The question is at which strain along [010] under uniaxial stress the band gap of GaSBr (Pmmn) reaches 1.63 eV, within 0.01 eV. Calculations with r2SCAN in GPAW answer it. Structures were not relaxed in this step. They had been relaxed beforehand with PBE+D3(BJ). Calculations can be performed at -3.6, -2.4, -1.2 and 0 % and at no other setting.

At 0 %, the first run gives 1.77 eV. The first run used a setting at one end of the range. Its result was too high. Only settings on one side now remain. The next run uses -2.4 %. It gives 1.65 eV. The target is still ahead in the same direction. The run at -3.6 % gives 1.58 eV. Between -3.6 % and -2.4 % there is no further setting. Their results enclose the target of 1.63 eV. Each result is outside the tolerance. The nearest is -2.4 %. It gives 1.65 eV. The target would be reached at about -2.7 % on a straight line.